**SiGe (Pmma): adjusting biaxial strain in the (001) plane to reach a given volume per atom**

Using VASP 6.6.1 at the LAK level, we searched for the biaxial strain in the (001) plane giving SiGe (Pmma) a volume per atom of 21.931 Å³, within 0.030 Å³. Calculations can only be run at the following settings: -1.5, -1, -0.5 and 0 %.

At -0.5 % the result is 21.985 Å³.

Because stretching a crystal usually gives it more volume, a result that is too high calls for a move towards -1.5 %. That run gives 21.685 Å³.

Between -1.5 % and -0.5 % the target must be crossed, so -1 % comes next. It gives 21.835 Å³.

The search ends without a match. The results for -1 % and -0.5 %, which are neighbours, bracket 21.931 Å³, yet both fall outside the tolerance. -0.5 % comes closest with 21.985 Å³. Linear interpolation puts the target at about -0.68 %.